Workflow record: refractive index of BeSe (zinc blende) controlled by share of Se replaced by S

The question was which share of Se replaced by S gave BeSe (zinc blende) a refractive index of 2.223, within 0.007. It was answered with calculations using r2SCAN in the unnamed code. The set of settings at which runs could be made was restricted to 0, 25, 50, 75 and 100 %.

The search began at 75 %, which gave 2.260. As the value exceeded the target and one run could not show the direction, a second run was made at 50 %. It returned 2.295. The step had moved the value the wrong way. A run on the other side, at 100 %, gave 2.223. The tolerance was met at this point, and the search ended.